### Matching a target change in volume per atom within a set of lead-doped crystals

Using PBEsol in Quantum ESPRESSO, we went through 13 lead-doped crystals one candidate at a time, looking for one with a change in volume per atom of 1.8 %, within 0.2 %. The distance to the site's neighbours of each candidate is known from earlier calculations and is listed below.

| candidate | crystal structure | defect | mean distance to neighbours (Å) |
|---|---|---|---|
| Li2TaNbO6 | R3 | Pb-doped, cell of 40 atoms | 2.50 |
| InBi | zinc blende | Pb-doped, cell of 32 atoms | 3.02 |
| Mg | hcp | Pb-doped, cell of 36 atoms | 3.21 |
| YSc2N3 | Pmmm | Pb-doped, cell of 24 atoms | 2.34 |
| LaAlO3 | I4/mcm | Pb-doped, cell of 40 atoms | 2.18 |
| Nb | bcc | Pb-doped, cell of 32 atoms | 2.91 |
| GaIn2As2P | P3m1 | Pb-doped, cell of 24 atoms | 2.72 |
| Al2B3N5 | R3m | Pb-doped, cell of 40 atoms | 2.13 |
| NaCoCl3 | Cmcm | Pb-doped, cell of 30 atoms | 2.94 |
| SrTiO3 | cubic perovskite | Pb-doped, cell of 35 atoms | 2.78 |
| ZrTiN2 | R-3m | Pb-doped, cell of 28 atoms | 2.40 |
| AlIn3N4 | P-43m | Pb-doped, cell of 32 atoms | 2.22 |
| AgAuF4 | I4/mcm | Pb-doped, cell of 24 atoms | 2.51 |

Among lead-doped crystals, a larger distance to the site's neighbours has mostly gone together with a smaller change in volume per atom in earlier results. This trend guides which candidate we try next.

First in line is Pb-doped AlIn3N4. Its change in volume per atom is 3.7 %. To bring the result down, we pick a crystal with a larger distance to the site's neighbours, namely Pb-doped AgAuF4 (2.51 Å), and obtain 2.5 %. From a linear estimate based on the last two results, the target corresponds to a distance to the site's neighbours near 2.68 Å. The closest remaining candidate is Pb-doped GaIn2As2P (2.72 Å), which yields 1.7 %. That result lies within the tolerance, which makes this crystal the one sought. The search took three runs in total.